Runs with PBE+D3 in CP2K determine at which biaxial strain in the (0001) plane the band gap of In2O3 (R-3c) equals 1.136 eV, within 0.007 eV. The crystal structures come from a prior relaxation with PBEsol. The search is limited to the settings -2.4, -1.6, -0.8 and 0 %.

A first run at -2.4 % returns 1.271 eV. The first run uses a setting at the end of the available range and gives a value that is too high. Only settings on one side remain, so the next run uses -1.6 %, which gives 1.254 eV. The direction is right, the step too small. A run further on, at -0.8 %, yields 1.200 eV. The last two runs, joined by a straight line, point to roughly +0.15 %. At 0 %, the nearest available setting, the result is 1.133 eV. This lies within the tolerance of the target, so the search ends here.